Using Elk 10.4.9 at the WC level, we calculate the minimum direct gap of 8 crystals of two elements one at a time until a value of 4.04 eV, within 0.10 eV, is found. The calculations employ structures relaxed in advance with PBEsol. Each candidate is listed below together with its mean atomic mass, which is known beforehand.

```
candidate	mean atomic mass (u)
MgTe (rock salt)	76.0
CdSe (wurtzite)	95.7
MgSe (rock salt)	51.6
ZnSe (zinc blende)	72.2
MgO (rock salt)	20.2
NaBr (rock salt)	51.4
LiBr (rock salt)	43.4
MgS (rock salt)	28.2
```

For crystals of two elements, earlier data suggest that the minimum direct gap is mostly smaller where the mean atomic mass is higher, which is used to direct the search.

CdSe is calculated first and gives 0.51 eV. With the value too low, a lower mean atomic mass is sought, and LiBr (43.4 u) is selected. It returns 4.98 eV. A straight line through the last two results places the target at a mean atomic mass of about 54.4 u. Of the remaining candidates, MgSe (51.6 u) comes closest and gives 2.52 eV. Joining the two most recent results with a straight line indicates a mean atomic mass of roughly 46.5 u. NaBr, at 51.4 u, is the closest remaining choice and returns 4.07 eV. As this matches the target within the tolerance, the crystal sought has been found and the search terminates.